### Locating a crystal with a chosen minimum direct gap among crystals of three elements

Among 9 crystals of three elements, we look for one with a minimum direct gap of 3.310 eV, within 0.100 eV, calculating the minimum direct gap with PW91 in FLEUR MaX-R8.1 for one candidate at a time. Before the calculations reported here, each structure was relaxed with LDA. We start from the mean atomic mass, known in advance for all candidates:

```
candidate        mean atomic mass (u)
CdPbS2 (R3m)                     95.9
NaAlO2 (R-3m)                    20.5
Ga2AsP (P-4m2)                   61.3
Cd2TeSe (P3m1)                  107.8
KScO2 (R-3m)                     29.0
Ba2Br2O (Ibam)                   90.1
Mg3SeS2 (P-3m1)                  36.0
MgZnO2 (R-3m)                    30.4
Ga3AsP2 (P3m1)                   57.7
```

Earlier results for crystals of three elements show that those with a higher mean atomic mass mostly have a smaller minimum direct gap, and we use this to guide the choice among them.

The search starts with Mg3SeS2, which gives 3.101 eV. This is too low, so we turn to a crystal with a lower mean atomic mass: MgZnO2, whose mean atomic mass is 30.4 u. It gives 3.275 eV. This is within the tolerance of the target value, so this crystal is the one we were looking for, found after two runs.